# Reaching a target mean nearest-neighbour distance in WMoSe4 (Pmma) by varying the biaxial strain in the (100) plane

The question: at which biaxial strain in the (100) plane does the mean nearest-neighbour distance of WMoSe4 (Pmma) reach 2.5365 Å, within 0.0009 Å? Calculations with PBE+D3(BJ) in VASP answer it. Runs are available only at 0, +1, +2 and +3 %.

We begin at +2 %. The result is 2.5433 Å.

So far the value is too high. We know that stretching a crystal usually moves its atoms apart. The search therefore moves to 0 %. The result is 2.5311 Å.

A linear estimate from the last two runs points to about +0.9 %. The closest setting we can use is +1 %. The result there is 2.5371 Å.

The target was 2.5365 Å. This result lies within the tolerance, so we stop after three runs.